# Matching a set minimum direct gap within a group of crystals that contain indium

The task is to find a crystal among 10 crystals that contain indium whose minimum direct gap is 3.8 eV. A deviation of 0.1 eV is allowed. We calculate one candidate after another with HSE06@PBE in GPAW. The crystal structures were relaxed beforehand with PBE. We already have the mean atomic mass of each candidate. The table shows these values.

| candidate | structure | mean atomic mass (u) |
|---|---|---|
| Al3InP4 | P3m1 | 40 |
| In2PCl | Pmn2_1 | 74 |
| Al3GaIn2N6 | P31m | 39 |
| Al3InO6 | R3 | 29 |
| Y2AlIn2N5 | Imm2 | 50 |
| Ga3In5O12 | P1 | 49 |
| GaIn3Cd2O8 | R-3m | 55 |
| Al2InN3 | P-3m1 | 35 |
| ZnIn4CdO8 | F-43m | 55 |
| Li4InAg3S4 | P-43m | 50 |

Earlier data on crystals that contain indium help here. In these, the minimum direct gap is mostly smaller where the mean atomic mass is higher. This tells us which candidate to try.

1. We start with ZnIn4CdO8. The result is 2.5 eV.
2. We are below the target. Next is Al3InP4, with a lower mean atomic mass of 40 u. Its result is 2.4 eV.
3. The value for Al3InP4 is further from the target than before. The mean atomic mass alone does not decide the outcome. We keep searching. We are below the target. Next is Al3InO6, with a lower mean atomic mass of 29 u. Its result is 5.3 eV.
4. By a straight line through the last two results, we need a mean atomic mass of about 35 u. Al2InN3 has 35 u, the nearest value left. Its result is 3.9 eV.

This is the crystal we were looking for. The search stops here.